## Searching among crystals of space group Immm that contain nitrogen for a prescribed maximum atomic spin moment

Which of 8 crystals of space group Immm that contain nitrogen attains a maximum atomic spin moment of 1.785 μB, within a tolerance of 0.040 μB? Candidates are calculated in turn, at the PBEsol level in Quantum ESPRESSO.

The table below lists the density of states near the Fermi level of each candidate, taken from calculations carried out previously.

```json
[
  {"candidate": "Zr4CrN5", "DOS within 0.2 eV of the Fermi level (states/eV per atom)": 0.33},
  {"candidate": "Ti2CrN3", "DOS within 0.2 eV of the Fermi level (states/eV per atom)": 0.37},
  {"candidate": "Zr2Ti2CrN5", "DOS within 0.2 eV of the Fermi level (states/eV per atom)": 0.39},
  {"candidate": "Ti4CrN5", "DOS within 0.2 eV of the Fermi level (states/eV per atom)": 0.42},
  {"candidate": "NbCr2N3", "DOS within 0.2 eV of the Fermi level (states/eV per atom)": 0.34},
  {"candidate": "VW2N3", "DOS within 0.2 eV of the Fermi level (states/eV per atom)": 0.69},
  {"candidate": "Cr3CN2", "DOS within 0.2 eV of the Fermi level (states/eV per atom)": 0.79},
  {"candidate": "Nb2CrCN2", "DOS within 0.2 eV of the Fermi level (states/eV per atom)": 0.49}
]
```

Which candidate to try is decided with reference to crystals of space group Immm that contain nitrogen, for which earlier work shows that a higher density of states near the Fermi level is mostly accompanied by a smaller maximum atomic spin moment.

For Zr4CrN5, the first crystal calculated, the maximum atomic spin moment is 2.235 μB. The next candidate, Nb2CrCN2, has a higher density of states near the Fermi level, namely 0.49 states/eV per atom, since the last result was too high. Its value is 1.819 μB. As the value lies within the tolerance of the target, this crystal is the one sought, found after two runs.